# Finding the share of Se replaced by S that gives Ge6TeSe5 (Cm) a desired lattice parameter b

We want to find the share of Se replaced by S at which Ge6TeSe5 (Cm) has a lattice parameter b of 11.72 Å, to within 0.02 Å, using PBEsol calculations in GPAW 26.7.0. Calculations are available only at the following settings: 0, 40, 60, 80 and 100 %.

The search opens with a run at 0 %, which gives 11.87 Å. Starting at the limit of the range, the first run gave too high a value. The remaining settings all lie on one side of it. Of these, 40 % comes next. Its run gives 11.71 Å. The result at 40 %, 11.71 Å, is close enough to 11.72 Å, so we stop here after two runs. An interpolation between the runs places the exact value of 11.72 Å at roughly 37.5 %.